# Tuning the minimum direct gap of AlGaAsP (Pm) by strain along [010] under uniaxial stress

The strain along [010] under uniaxial stress giving AlGaAsP (Pm) a minimum direct gap of 0.938 eV (within 0.020 eV) is sought. Each run uses PBEsol in Quantum ESPRESSO. Runs are available only at -4.5, -3, -1.5 and 0 %.

At 0 %: 1.315 eV. Result of the first run is above the target. That run already sat at the limit of the range, so the search can only move one way. -1.5 % gives 1.232 eV.

The last step helped but did not reach the target, so -4.5 % is next. It gives 0.932 eV. Result 0.932 eV at -4.5 %, within tolerance. Search ends.